Matching the lattice parameter c of LaTe (rock salt) to a target value through the share of Te replaced by S

At which share of Te replaced by S does the lattice parameter c of LaTe (rock salt) come to 6.374 Å, within 0.030 Å? This is determined with PET-OMAD-S in UPET. Calculations are available for 0, 33.3, 66.7 and 100 % only.

Starting at 100 %, a value of 5.823 Å is obtained. A value that is too low was obtained in the first run, which used the extreme setting. Only one side is therefore left, and 66.7 % is run next, giving 5.978 Å.

The setting is moved on in the same direction to 33.3 %, as the last step was too short. The result is 6.221 Å. The target is estimated at about 12 % by a straight line through the last two points. A run at 0 %, the nearest available setting, gives 6.386 Å. The target is thus met within the tolerance after four runs.